Here we want to know what biaxial strain in its plane brings the band gap of W2MoSe3S3 (single layer) to 1.695 eV, within a tolerance of 0.030 eV. Each step is a calculation with GFN1-xTB using tblite 0.8.0. Keep in mind that runs can only be done at the following settings: 0, +1, +2 and +3 %.

The first calculation, at +3 %, gives 1.310 eV.

The first run already used a setting at the end of the range, and its value came out too low. That leaves only the settings on one side of it, so the next run uses +1 %. It gives 1.704 eV. This result is close enough to the target of 1.695 eV, and the search stops here after two runs.